We search 14 point defects in crystals that contain tungsten for a change in volume per atom of 2.294 %, within 0.200 %, running rVV10 in the unnamed plane-wave code for one candidate at a time.

Earlier calculations give the following values of distance to the site's neighbours for the candidates:

| candidate | crystal structure | defect | mean distance to neighbours (Å) |
|---|---|---|---|
| NbWSe4 | P-6m2 | Cr-doped, cell of 24 atoms | 2.5442 |
| W3MoSe8 | P-6m2 | I-doped, cell of 48 atoms | 2.8391 |
| W2N3 | P6_3/mmc | Cr-doped, cell of 40 atoms | 2.0971 |
| WMo3Te4Se4 | P3m1 | S-doped, cell of 36 atoms | 2.4402 |
| TaWMo2S8 | Pmm2 | I-doped, cell of 24 atoms | 2.8015 |
| Ti3WTe8 | P-6m2 | As-doped, cell of 48 atoms | 2.5849 |
| WMoSe2S2 | P3m1 | Bi-doped, cell of 36 atoms | 2.9195 |
| WMoSn2S8 | Pmm2 | Ga-doped, cell of 24 atoms | 2.6229 |
| WMo3S8 | Imm2 | Bi-doped, cell of 24 atoms | 2.6583 |
| W2Mo2TeSe7 | Cm | Bi-doped, cell of 48 atoms | 2.9264 |
| W3MoS8 | P-6m2 | Bi-doped, cell of 36 atoms | 2.9419 |
| WMo3Te8 | P-6m2 | 4.17% Sb | 2.7802 |
| W3MoTe4Se4 | Pm | Sb-doped, cell of 24 atoms | 3.0088 |
| W4Te7Se | Cm | I-doped, cell of 24 atoms | 2.8085 |

Earlier results for point defects in crystals that contain tungsten point to a trend. A larger distance to the site's neighbours mostly comes with a larger change in volume per atom, so we pick candidates accordingly. Candidate one: I-doped W4Te7Se. Result: 0.468 %. That's too low, so next is a crystal with a larger distance to the site's neighbours: Sb-doped W3MoTe4Se4, at 3.0088 Å. It gives 2.638 %. A straight line through the last two results puts the target at a distance to the site's neighbours of about 2.9770 Å. Of the remaining candidates, Bi-doped W3MoS8 comes closest, with 2.9419 Å, and gives 2.421 %. This crystal meets the target, and the search ends after three runs.